The question is which of 8 crystals that contain manganese has a maximum atomic spin moment of 4.7 μB, within 0.1 μB. I calculated the maximum atomic spin moment one candidate at a time with r2SCAN in the unnamed code.

Earlier calculations give the mean nearest-neighbour distance of each candidate, listed in the table below.

```
candidate                 mean nearest-neighbour distance (Å)
KMnF3 (cubic perovskite)                                 2.26
La2Mn2Se2O3 (I4/mmm)                                     2.37
MnAg4Sn (R3m)                                            2.88
MnRu2Ge (Heusler)                                        2.58
Mn3AlNi4 (Im-3m)                                         2.52
MnB (I4_1/amd)                                           1.99
Mn3CdTe4 (P-43m)                                         2.77
Mn6AlNi (Pm-3)                                           2.48
```

Among crystals that contain manganese, a larger mean nearest-neighbour distance has mostly gone with a larger maximum atomic spin moment in earlier results. I relied on that when picking candidates.

For Mn3AlNi4, my first candidate, the maximum atomic spin moment is 3.8 μB.

To bring the value up, Mn3CdTe4 is chosen for its larger mean nearest-neighbour distance (2.77 Å). Result: 4.6 μB.

This is the one, and the search ends here.